# Selecting from crystals of the WC type by lattice parameter c

Among 12 crystals of the WC type, the search is for one with a lattice parameter c of 2.17 Å within 0.10 Å, using PET-OMAD-S calculations in UPET, one candidate at a time. Already known for all candidates, the mean atomic mass is listed below.

| candidate | mean atomic mass (u) |
|---|---|
| TaC | 96.48 |
| ZnHg | 132.99 |
| YN | 51.46 |
| InSb | 118.29 |
| RuRe | 143.64 |
| LiPd | 56.68 |
| BN | 12.41 |
| PbBi | 208.09 |
| WC | 97.93 |
| TiTa | 114.41 |
| MoC | 53.98 |
| MoSb | 108.86 |

For crystals of the WC type, earlier results point to a link: a higher mean atomic mass usually comes with a larger lattice parameter c. The search uses this as a guide.

A first calculation, for MoC, yields a lattice parameter c of 2.81 Å.

This is too high, so a crystal with a lower mean atomic mass is next: BN, with 12.41 u. It gives 2.24 Å.

This crystal is the one the search was looking for, found after two runs.